My aim was a crystal with a mean nearest-neighbour distance of 2.73 Å, within 0.03 Å, chosen from 11 crystals that contain molybdenum. I calculated each candidate's mean nearest-neighbour distance in turn with SCAN in VASP.

The table gives the mean atomic mass of each candidate, which I knew beforehand:

```
candidate   structure  mean atomic mass (u)
W4Mo             R-3m                166.26
HfMoN2          P-6m2                 75.61
Hf2WMoO10          Pm                 56.91
Ti2MoN3         P-3m1                 38.95
AgMo7           Im-3m                 97.44
TaMoO4         P2_1/c                 56.82
HfTi2Mo3N6       P3m1                 53.84
TaMoN2           Imm2                 76.23
Ru2W3Mo          Amm2                141.60
Ba2WMoO8          I-4                 56.87
Mo3Ge           Pm-3n                 90.12
```

Earlier results offer a useful hint for crystals that contain molybdenum. Those with a higher mean atomic mass mostly also have a larger mean nearest-neighbour distance, so I chose with that in mind.

I began with Ba2WMoO8 and got 1.94 Å.

That is too low, so next comes a crystal with a higher mean atomic mass: Ru2W3Mo, with 141.60 u. It gives 2.69 Å.

The result is below the target, so I picked W4Mo, whose mean atomic mass is higher at 166.26 u. It gives 2.72 Å.

That value is what I was looking for, so the search ends with this crystal.